Which of 15 crystals of space group Pmm2 has an effective hole mass of 0.49 mₑ, within 0.04 mₑ? The effective hole mass is computed one candidate at a time with r2SCAN in GPAW. Earlier calculations give the minimum direct gap of each candidate:

| candidate | minimum direct gap (eV) |
|---|---|
| MgCdHg2S4 | 1.104 |
| MgCdHg2Se4 | 0.642 |
| Zn2Cd4Te5Se | 1.136 |
| Cd4TeSe2S | 0.820 |
| MgCdTeSe | 1.704 |
| AlCuSeS | 1.519 |
| GaB5As6 | 0.677 |
| MgCdSnO3 | 1.142 |
| Si11Ge | 0.882 |
| Al4As3P | 1.779 |
| ZnCdHg2Te4 | 0.439 |
| YAgTeS | 0.894 |
| ZnCdSnO3 | 1.038 |
| MgZnTeSe | 1.832 |
| ZrHf2TiO8 | 3.232 |

Earlier results for crystals of space group Pmm2 show that a larger minimum direct gap mostly goes with a larger effective hole mass, which guides the choice here. MgCdTeSe goes first and gives an effective hole mass of 0.36 mₑ. As the value fell short of the target, MgZnTeSe, whose minimum direct gap is larger at 1.832 eV, was calculated next and gave 0.38 mₑ. Fell short. Next, ZrHf2TiO8, whose minimum direct gap is larger at 3.232 eV, gives 1.64 mₑ. Short answer: no hit. If the results so far and the search rule hold, the wanted crystal should have its minimum direct gap between 1.832 eV and 3.232 eV, and the untried candidates all lie outside that range. Closest result: MgZnTeSe with 0.38 mₑ.